**Matching a prescribed estimated Vickers hardness within crystals of space group Pm**

Among 9 crystals of space group Pm, one with an estimated Vickers hardness of 5.08 GPa within 0.10 GPa is sought. Candidates are calculated one after another using PET-OMat-S in UPET.

The volume per atom of every candidate is known from earlier calculations and is given in the following table.

```json
[
  {"candidate": "Al4PN3", "volume per atom (Å³)": 12.72},
  {"candidate": "AlGa3In2P6", "volume per atom (Å³)": 22.62},
  {"candidate": "In4SbAs2P", "volume per atom (Å³)": 30.49},
  {"candidate": "SiGeSn3", "volume per atom (Å³)": 30.48},
  {"candidate": "AlIn7AsN7", "volume per atom (Å³)": 16.67},
  {"candidate": "Ga3In3SbP5", "volume per atom (Å³)": 25.02},
  {"candidate": "Ga4SbAs2P", "volume per atom (Å³)": 24.57},
  {"candidate": "Al2GaInSb2As2", "volume per atom (Å³)": 28.27},
  {"candidate": "Al4SbAs2P", "volume per atom (Å³)": 24.34}
]
```

Earlier calculations on crystals of space group Pm indicate that volume per atom and estimated Vickers hardness mostly move in opposite directions: a larger volume per atom usually accompanies a lower estimated Vickers hardness. The candidates are chosen accordingly. For the first candidate, Al2GaInSb2As2, the calculation gives 4.37 GPa. The value lies below the target. The search therefore moves to Ga3In3SbP5, with a smaller volume per atom of 25.02 Å³, and obtains 5.05 GPa. This crystal is therefore the one sought, and the search ends.